**Tuning the biaxial strain in the (100) plane to reach a chosen strain normal to the plane for GaAlAs2 (Cm)**

For GaAlAs2 (Cm), the question was which biaxial strain in the (100) plane would bring the strain normal to the plane to 0.50 %, within 0.06 %. Runs with PET-MAD-S 1.6 in UPET were made to settle it. The available settings were -1.6, -0.8, +0.8 and +1.6 %, and no calculations were made between or beyond them.

We began at −1.6 % and obtained 0.64 %. At this stage the value was too high. It is known that a crystal that is stretched in a plane usually gets thinner across it. The search therefore continued with −0.8 %, and the result was 0.32 %. No setting met the target. The results for −1.6 % and −0.8 %, two neighbouring settings, bracketed 0.50 %, but both lay outside the tolerance. The nearest was −1.6 % at 0.64 %, and linear interpolation between them put the target at roughly −1.25 %.